Here, 16 crystals of space group P3m1 that contain selenium are candidates, and the task is to find one whose minimum direct gap is 0.25 eV, within 0.06 eV. Minimum direct gap is calculated for each in turn with LDA in CP2K 2026.2.

From earlier calculations, the formation energy is known for every candidate:

\begin{tabular}{lr}
\hline
candidate & formation energy (eV/atom) \\
\hline
ZnCdSe2 & -0.579 \\
Pb4TeSeS2 & -0.315 \\
Mg3HgSe2S2 & -1.012 \\
Zn2Cd2SeS3 & -0.705 \\
Ge2SnSe3 & -0.269 \\
YAgSe2 & -1.212 \\
MgZn3Te2Se2 & -0.592 \\
Zn2Cd4Se3S3 & -0.627 \\
Zn6SeS5 & -0.893 \\
Al8Se7S & -0.745 \\
Zn4TeSeS2 & -0.688 \\
Ga3InSe2S2 & -0.608 \\
Ge2SnTe2Se & -0.151 \\
Ga7InTe3Se5 & -0.442 \\
Mg6Te5Se & -0.866 \\
Zn6Te5Se & -0.453 \\
\hline
\end{tabular}

The choice is guided by earlier results for crystals of space group P3m1 that contain selenium: those with a higher formation energy mostly have a smaller minimum direct gap. First, Zn6Te5Se is calculated, giving 0.70 eV. Since the result is too high, Ge2SnSe3 is chosen for its higher formation energy (−0.269 eV/atom). It gives 0.26 eV. This matches the target of 0.25 eV within the tolerance, and after two runs the crystal sought has been found.